The question addressed here is which pressure gives MoSi2 (I4/mmm) a density of 6.437 g/cm³, to within 0.020 g/cm³. Runs are carried out with PET-OMat-S in UPET. It should be borne in mind that the workflow permits runs at 0, 4, 8 and 16 GPa alone.

The first run, at 0 GPa, gives 6.208 g/cm³. The value so far is too low. Since pressure raises the density, the next setting lies on the side this indicates, and 8 GPa gives 6.439 g/cm³. With this the target of 6.437 g/cm³ is met to within tolerance, and no further runs are needed.